To find where the pressure of Hf (diamond) equals -1.1 GPa within 0.4 GPa, we vary the volume per atom and calculate each setting with PBEsol in the unnamed plane-wave code. We compute this quantity only at 28.201, 28.486, 31.076, 32.37, 33.665 and 36.255 Å³.

The search begins at 28.201 Å³, which yields 4.9 GPa. So far the value is too high. The known trend that a smaller volume means a higher pressure points toward 31.076 Å³, and the run there produces 1.3 GPa.

The straight line through the two most recent points crosses the target at roughly 32.99 Å³. Running at 32.37 Å³, as close as the settings allow, gives 0.0 GPa. A linear estimate from the last two runs puts the target near 33.46 Å³, so we run at 33.665 Å³, the closest available setting, and obtain -1.1 GPa. With this value inside the tolerance around the target of -1.1 GPa, the search concludes.